Using PBE in VASP, I looked for the biaxial strain in the (001) plane that brings the mean nearest-neighbour distance of SnSiO4 (Cmmm) to 1.8635 Å, to within 0.0020 Å. Keep in mind that we can run it at 0, +0.8, +1.6 and +2.4 %, and at no other setting.

Starting at 0 %, the result was 1.8536 Å. The value so far is too low. Since stretching a crystal usually moves its atoms apart, the next setting belongs on the side that corrects this, so I tried +0.8 %, which gives 1.8608 Å. The result moved towards the target but didn't reach it, so I went on to +1.6 %, which gave 1.8683 Å. Neither +0.8 % nor +1.6 % gives a result within the tolerance, although they are neighbouring settings and 1.8635 Å lies between their results. Of the two, +0.8 % comes closest, at 1.8608 Å. Drawing a straight line between the two results puts the target at about +1.09 %.